## The shear modulus of crystals of three elements and the search for a specified value

Among 11 crystals of three elements, one with a shear modulus within 0.80 GPa of 23.75 GPa is sought. Calculations are performed with SevenNet-0+D3(BJ) in SevenNet 0.13.0 for a single candidate at a time.

The volume per atom of each candidate is known from earlier calculations and is listed below.

| candidate | volume per atom (Å³) |
|---|---|
| BaSrF4 (Imma) | 18.497 |
| Al2SeS (R3m) | 22.745 |
| AlIn6Sb7 (R3) | 34.219 |
| LiBiO3 (R-3) | 12.483 |
| Si3SnO8 (P2) | 8.780 |
| Li3PSe4 (I-42m) | 22.060 |
| HfSeS (P3m1) | 22.480 |
| CsPbI3 (cubic perovskite) | 50.045 |
| Sb4Te3S3 (C2/m) | 28.240 |
| Ca2NF (P-3m1) | 15.500 |
| HfPdGe (half-Heusler) | 18.606 |

For crystals of three elements, earlier results indicate that the shear modulus is mostly lower where the volume per atom is larger. This trend is used to choose the next candidate.

Starting with Sb4Te3S3, one obtains a shear modulus of 10.99 GPa. The value is below the target. A smaller volume per atom is therefore sought, and Al2SeS (22.745 Å³) is calculated next, giving 13.28 GPa. As the result falls short of the target, the next candidate should have a smaller volume per atom. HfPdGe, at 18.606 Å³, is chosen and yields 18.20 GPa. Drawing a straight line through the two most recent results, one expects the target at a volume per atom of roughly 13.937 Å³. Among those left, LiBiO3 (12.483 Å³) is nearest, and its result is 24.18 GPa. It is thus the crystal that was sought, and the search ends here.